### Tuning the density of BN (zinc blende) by share of B replaced by Al

Goal: find the share of B replaced by Al that brings the density of BN (zinc blende) to 3.27 g/cm³ within 0.01 g/cm³, using PBE calculations in VASP. I can run the calculation at 0, 25, 50, 75 and 100 % and at no other setting.

Starting point: 25 %, with a result of 3.39 g/cm³. The result lies above the target. To see which way the value moves, I made a second run at 0 %. It comes out at 3.46 g/cm³.

A linear estimate from the last two points puts the target near 68 %. I ran the closest setting, 75 %, and got 3.27 g/cm³. This value is acceptable, and I stopped the search.